Here is our question. At which strain along [0001] under uniaxial stress does the minimum direct gap of Zn2SeS (R3m) reach 1.33 eV, within 0.01 eV? We answer it with PBEsol calculations in VASP 6.6.1. Only the following settings can be chosen for a run: -0.8, 0, +0.8 and +1.6 %.

We begin at 0 %. The first run gives 1.42 eV.

This value is too high. One run does not tell us which way to go. So we make a second run at +1.6 %, which gives 1.33 eV.

This result is within the tolerance. No more runs are needed.